Finding the strain along [001] under uniaxial stress that gives MgSiN2 (I-42d) a chosen band gap

For MgSiN2 (I-42d), we search for the strain along [001] under uniaxial stress that brings the band gap to 4.010 eV, allowing a deviation of 0.004 eV. All runs use r2SCAN in the unnamed code. Only the following settings are available for runs: -1.6, -0.8, 0, +0.8 and +1.6 %.

We begin at 0 % and obtain 4.048 eV.

This is too high, and one run cannot tell us which way to go. A second run at -1.6 % gives 4.098 eV.

The last step went the wrong way, so we try +0.8 %, on the other side. This gives 4.028 eV.

From a straight line through the last two points we estimate +1.42 %. The closest setting available is +1.6 %, giving 4.011 eV.

The value falls within the tolerance, so no further runs are needed. In all, the search took four runs.